### Matching a desired electron affinity within a set of films with (11-20) faces

Among 11 films with (11-20) faces, one with an electron affinity of 3.74 eV (tolerance 0.04 eV) is sought. Candidates are calculated one after the other with PBE in VASP 6.6.1.

Earlier calculations provide the band gap for every candidate, as summarised below.

| candidate | crystal structure | film | band gap (eV) |
|---|---|---|---|
| MgCdTe2(11-20) | R3m | 4.6 Å | 2.35 |
| GaP(11-20) | wurtzite | 5.8 Å | 1.15 |
| ZnCdO2(11-20) | P3m1 | 5.2 Å | 1.12 |
| Al5AsP4(11-20) | R3m | 5.9 Å | 0.39 |
| AlGaInSb3(11-20) | P3m1 | 9.0 Å | 0.75 |
| MgZnSe2(11-20) | R3m | 8.3 Å | 2.23 |
| PdTeSe(11-20) | P3m1 | 3.9 Å | 0.41 |
| MgAlInO4(11-20) | R3m | 6.6 Å | 1.79 |
| Cd2SeS(11-20) | P3m1 | 4.3 Å | 2.24 |
| Li5Ga5Te8S2(11-20) | – | 11 Å, S at the surface | 0.77 |
| CaCd2As2(11-20) | P-3m1 | 8.9 Å | 0.40 |

The choice of candidates is guided by earlier results for films with (11-20) faces, in which a larger band gap mostly came with a smaller electron affinity.

1. A first calculation, for ZnCdO2(11-20), yields 4.69 eV.
2. To bring the value down, we go to a larger band gap. The candidate MgCdTe2(11-20), at 2.35 eV, gives 3.33 eV.
3. Following a straight line through the last two results, the target should lie near a band gap of 1.98 eV. The closest remaining candidate, MgAlInO4(11-20) at 1.79 eV, gives 4.05 eV.
4. A straight line through the last two results places the target at a band gap of about 2.03 eV. The closest remaining candidate is MgZnSe2(11-20) (2.23 eV), which gives 3.75 eV.

It matches the target of 3.74 eV within the tolerance, and the search stops after four runs.